The share of As replaced by Sn that gives Al8SbAs7 (C2) a chosen lattice parameter c

At which share of As replaced by Sn does the lattice parameter c of Al8SbAs7 (C2) reach 11.76 Å? A deviation of 0.01 Å is allowed. The runs use SevenNet-l3i5 in SevenNet 0.13.0. The settings at which a calculation may be performed are restricted to 0, 3.57, 7.14 and 14.29 %.

The search begins at 0 %. There the value is 11.62 Å. The first value was too low. It came from a setting at the end of the range. Every other setting lies on the same side. We try 7.14 % and get 11.69 Å. A straight line through the last two runs reaches the target at about 14.3 %. The nearest available setting is 14.29 %. It gives 11.76 Å. The value is close enough to the target. No further runs are needed.

The table below lists every run. The runs appear in the order in which they were made.

```
share replaced (%)  c (Å)
0                   11.62
7.14                11.69
14.29               11.76
```